# Finding which of the crystals of space group Cm reach a wanted band gap

A band gap of 0.8 eV, within 0.1 eV, is the target. The 10 candidates are crystals of space group Cm, and each is calculated individually with PBE+D3(BJ) in SIESTA. The structures were not relaxed at the level used here. They were relaxed beforehand with PBEsol. The mean atomic mass of each candidate is already known and listed below.

| candidate | mean atomic mass (u) |
|---|---|
| Al4GaInN6 | 31.38 |
| Ga3SbAsP | 72.80 |
| AlGa3In2As6 | 76.28 |
| Al2In3P5 | 55.33 |
| AlGa2As3 | 65.20 |
| GaInAs2 | 83.60 |
| GaIn4AsP4 | 72.78 |
| B5P4N | 19.20 |
| ZnCdHg4Se6 | 121.16 |
| In4Sb3P | 106.94 |

For crystals of space group Cm, earlier results link mean atomic mass and band gap. Those with a higher mean atomic mass mostly have a smaller band gap. This relation guides the choice.

1. The first candidate is ZnCdHg4Se6. Its band gap comes out as 0.0 eV.
2. A result that is too low calls for a lower mean atomic mass. The candidate GaInAs2 has 83.60 u. It yields 0.0 eV.
3. Since the result is too low, AlGa2As3 is chosen next for its lower mean atomic mass of 65.20 u. It yields 0.9 eV.

The target was 0.8 eV, and this result lies within the tolerance. This crystal is therefore the one that was sought.